**Finding a target maximum zone-centre phonon frequency without LO shift among crystals of four elements**

Using PET-OMat-S in UPET, I compute the maximum zone-centre phonon frequency without LO shift of one candidate after another among 13 crystals of four elements until one is at 239.79 cm⁻¹ to within 30.00 cm⁻¹.

Listing the bulk modulus of each candidate, taken from calculations done before:

| candidate | bulk modulus (GPa) |
|---|---|
| AlInCo2Cu2 (P-6m2) | 124.95 |
| ScTaInC (P-6m2) | 116.42 |
| Pb4TeSeS2 (C2/m) | 47.09 |
| Cs4NbBiBr12 (R-3m) | 4.48 |
| Ac4CuHgGe2 (R-3m) | 48.66 |
| K2NaWF6 (Fm-3m) | 38.58 |
| Na4PdPtC4 (P-3m1) | 48.73 |
| Mg3Cd3Te5Se (Cm) | 35.92 |
| TaW2CN2 (P3m1) | 350.03 |
| AlGa2In2P5 (R3m) | 68.43 |
| TiCrCN (R3m) | 214.76 |
| WMoSO9 (P2/m) | 154.49 |
| BaCaLi2Bi2 (P-3m1) | 28.71 |

Previous results for crystals of four elements link a higher bulk modulus with a higher maximum zone-centre phonon frequency without LO shift in most cases, and I choose the next candidate with that in mind.

I started with Mg3Cd3Te5Se and got 271.51 cm⁻¹. The result is above the target, so I picked BaCaLi2Bi2, with a lower bulk modulus of 28.71 GPa. Result: 329.17 cm⁻¹. I expected BaCaLi2Bi2 to come closer, but it moved away. The bulk modulus does not tell the whole story. To bring the value down I chose Cs4NbBiBr12, whose bulk modulus of 4.48 GPa is lower. Its result is 246.23 cm⁻¹. Close enough to 239.79 cm⁻¹. This is the one.